# Choosing the biaxial strain in the (110) plane that gives HfPtSi (half-Heusler) a target volume per atom

The task: find the biaxial strain in the (110) plane at which HfPtSi (half-Heusler) has a volume per atom of 18.687 Å³, give or take 0.030 Å³. Each trial is a PBE calculation run in VASP 6.6.1. Keep in mind that results can be obtained for -1, 0, +1 and +2 % only, so those are the settings we can check.

We start at 0 %. The result is 18.880 Å³.

The value so far is too high. Since stretching a crystal usually gives it more volume, the next setting should be -1 %. It gives 18.669 Å³.

This is within the tolerance, so the search ends here.

Interpolated between the calculated points, the exact value of 18.687 Å³ falls near -0.91 %.